## The maximum zone-centre phonon frequency without LO shift of crystals of three elements: selection of a crystal with the wanted value

Sought is the crystal among 12 crystals of three elements with a maximum zone-centre phonon frequency without LO shift of 567.4 cm⁻¹, within 8.0 cm⁻¹. The maximum zone-centre phonon frequency without LO shift is calculated one candidate at a time with PET-MAD-S 1.6 in UPET.

The table below lists the mean nearest-neighbour distance of every candidate, as obtained in earlier calculations.

| candidate | mean nearest-neighbour distance (Å) |
|---|---|
| TaWSi (P3m1) | 2.58 |
| CaWSe4 (I4_1/a) | 2.45 |
| TiTaRe2 (P2/m) | 2.69 |
| Mg5Cd3Se8 (P222) | 2.59 |
| In3AsP2 (Imm2) | 2.57 |
| HfTiC (R3m) | 2.17 |
| Pd2GeBi (Cm) | 2.58 |
| Ge5Te4S (I4/mmm) | 2.87 |
| BaAu4S6 (R-3m) | 2.49 |
| Ta2GeSn (P3m1) | 2.68 |
| Ga7As3P4 (R3) | 2.38 |
| MgGeAs2 (I-42d) | 2.49 |

Among crystals of three elements, a larger mean nearest-neighbour distance has mostly been found together with a lower maximum zone-centre phonon frequency without LO shift in earlier calculations, and the search is guided accordingly.

1. For CaWSe4, the first candidate, the maximum zone-centre phonon frequency without LO shift comes out as 315.9 cm⁻¹.
2. Too low. A smaller mean nearest-neighbour distance is chosen next, that of HfTiC (2.17 Å), which yields 569.9 cm⁻¹.

The search ends with HfTiC, whose value of 569.9 cm⁻¹ meets the target of 567.4 cm⁻¹ after two runs.